For MgZn2CdTe4 (Pmm2), the question is which strain along [010] under uniaxial stress gives a volume per atom of 33.19 Å³, with a tolerance of 0.03 Å³. The runs use MACE-MPA-0 in MACE. Calculations are available only at 0, +1.5, +3 and +4.5 %.

At 0 %, the first calculation gives 32.69 Å³. So far the value is too low. It is known that stretching a crystal usually gives it more volume, and this points to +3 % as the next setting. The calculation there gives 33.05 Å³. A linear estimate from the two latest runs gives about +4.2 %. Running at +4.5 %, the closest available setting, yields 33.20 Å³. That is close enough to the target of 33.19 Å³, and the search stops here.